At what strain along [110] under uniaxial stress does the basal-plane lattice thermal conductivity at 300 K of SiO2 (rutile) come to 45 W/(m K)? A result within 1 W/(m K) is accepted, and each run is made with PET-MAD-S 1.6 in UPET 0.3.1. The settings at which a calculation may be performed are restricted to -2, -1, 0, +1 and +2 %.

At +1 %, the calculation yields 52 W/(m K). As the result lies too high and one run gives no direction, a second calculation is carried out at 0 %. It yields 59 W/(m K).

A straight line through the last two runs reaches the target at about +2.0 %. The nearest available setting is +2 %, which gives 45 W/(m K). At +2 %, a value of 45 W/(m K) is found, which meets the target. The search is therefore complete.